Finding the share of Ni replaced by Pt that gives NiSi (Pnma) a chosen lattice parameter c

For NiSi (Pnma), I searched for the share of Ni replaced by Pt that gives a lattice parameter c of 5.68 Å within 0.01 Å, using calculations with PET-OMat-S in UPET 0.3.1. Only 0, 25, 50, 75 and 100 % could be used as settings in my runs.

I began with a run at 100 %, which gave 5.95 Å. Since I had started at one end of the range and the result was too high, I could only move in one direction. I chose 50 % next, and it gave 5.86 Å. I had moved in the right direction but was still short of the target, so my next run was at 0 %, further along. The result was 5.68 Å. The result is within the tolerance, which ended the search after three runs.